Search over strain along [11-20] under uniaxial stress for a target volume per atom of SiGe2 (P3m1)

A search was made for the strain along [11-20] under uniaxial stress that brought the volume per atom of SiGe2 (P3m1) to 21.74 Å³, within 0.02 Å³, using calculations with PET-MAD-S 1.6 in UPET. The calculations were restricted to -1.5, -0.75, 0, +0.75 and +1.5 %, and no other settings were available.

The initial setting was 0 %, for which 21.89 Å³ was obtained.

The current value was too high, and because stretching a crystal usually gives it more volume, the search turned to the side this implied. At -1.5 % the result was 21.70 Å³.

With the target enclosed by the runs at -1.5 % and 0 %, the next calculation was carried out at -0.75 % and yielded 21.79 Å³.

The target of 21.74 Å³ lay between the results for the neighbouring settings -1.5 % and -0.75 %, but neither came within the tolerance. The closer of the two was -1.5 %, with 21.70 Å³. A straight-line interpolation between the two results placed the target at about -1.17 %.

The runs were made in the order shown in the table below.

```
strain (%)	volume per atom (Å³)
0	21.89
-1.5	21.70
-0.75	21.79
```